This section looks for a crystal among 10 crystals of space group P3m1 whose band gap is 0.7 eV, give or take 0.1 eV. Candidates are calculated one by one with r2SCAN in GPAW. We used crystal structures relaxed earlier with PBEsol.

We already know the mean atomic mass of each candidate, collected in the table below.

| candidate | mean atomic mass (u) |
|---|---|
| Ga2InSb3 | 103.26 |
| Ga2InAs3 | 79.84 |
| Ga2InP3 | 57.86 |
| HgPb3Te3S | 154.63 |
| VMnSbAs | 75.64 |
| SiSnC2 | 42.70 |
| Ga2InSbAs2 | 87.64 |
| ScAlInN3 | 38.13 |
| ZnGeN2 | 41.51 |
| B2SbAs | 54.58 |

For crystals of space group P3m1, a higher mean atomic mass has mostly gone along with a smaller band gap in earlier results. That trend guides which candidate to try.

1. Starting with Ga2InSbAs2, the calculation gives 0.0 eV.
2. That is too low, so we turn to a crystal with a lower mean atomic mass: B2SbAs, whose mean atomic mass is 54.58 u. It gives 0.7 eV.

That makes it the crystal the search was after, and it ends after two runs.